Search over shear strain between [110] and [001] for the target mean nearest-neighbour distance of CoSi2 (fluorite)

This memo records a search for the shear strain between [110] and [001] at which CoSi2 (fluorite) has a mean nearest-neighbour distance of 2.3014 Å, within 0.0010 Å, using PET-OMat-S in UPET 0.3.1. Runs are available only at the following settings: 0, +2.25, +4.5 and +6.75 %.

Run 1 at 0 %: 2.3196 Å.
The extreme setting used first gave a value above the target, so the search continues on one side only, with +2.25 %. The result is 2.3102 Å.
By a linear estimate, the target lies at about +4.4 %. Running at the nearest available setting, +4.5 %, gives 2.3017 Å.
This is within tolerance of the target, and the search ends.